Target: a mean nearest-neighbour distance of 2.344 Å (tolerance 0.002 Å) for Si (diamond), adjusted through the biaxial strain in the (110) plane. Method: PBE, GPAW. The computed settings are restricted to -1.5, -0.75, 0, +0.75 and +1.5 %.

At +0.75 %, the first calculation yields 2.376 Å. It is known that stretching a crystal usually moves its atoms apart. As the value so far is too high, the next run used -0.75 % and yielded 2.358 Å. Drawing a straight line through the last two points places the target at about -1.92 %. The run at -1.5 %, the nearest available setting, gives 2.345 Å. The result agrees with the target of 2.344 Å within the tolerance, so no further runs were made.